Using PET-OMat-S in UPET 0.3.1, we work through 13 crystals that contain lithium, one at a time, in search of an elastic constant C13 of 55.52 GPa within 2.00 GPa.

The following table shows the mean nearest-neighbour distance of each candidate, taken from earlier calculations.

```
candidate	mean nearest-neighbour distance (Å)
LiCrTe2 (P-3m1)	2.810
NaLi2HfCuSe4 (P-42m)	2.586
LiLaNi (P-62m)	2.791
LiBi (P4/mmm)	3.208
LiNbTeO6 (R3)	1.946
LiIn2H6 (P321)	1.929
Li2NbSbO6 (R-3)	1.987
Ba2NaLiAs2 (P-62m)	3.113
Li4InH4 (I4/m)	1.981
Li4Cr3NiO8 (R-3m)	2.046
LiY3Hg2Pd2 (R-3m)	2.876
LiInS2 (I-42d)	2.465
Na2LiCuTe2 (P-6m2)	2.857
```

The choice follows a trend from earlier results for crystals that contain lithium: where the mean nearest-neighbour distance is larger, the elastic constant C13 is mostly lower.

1. We begin with LiLaNi, which gives 39.01 GPa.
2. This is too low, so we turn to a crystal with a smaller mean nearest-neighbour distance: LiInS2, with 2.465 Å, which gives 31.30 GPa.
3. The result for LiInS2 moves away from the target, against the rule of thumb, so the mean nearest-neighbour distance does not decide the matter on its own. We continue with Li2NbSbO6, whose mean nearest-neighbour distance is smaller at 1.987 Å, because the last result is too low. This yields 94.64 GPa.
4. To bring the result down, we take a crystal with a larger mean nearest-neighbour distance, namely Li4Cr3NiO8 at 2.046 Å. Its result is 55.50 GPa.

The value lies within the tolerance, so this is the crystal in question and no further candidates need checking.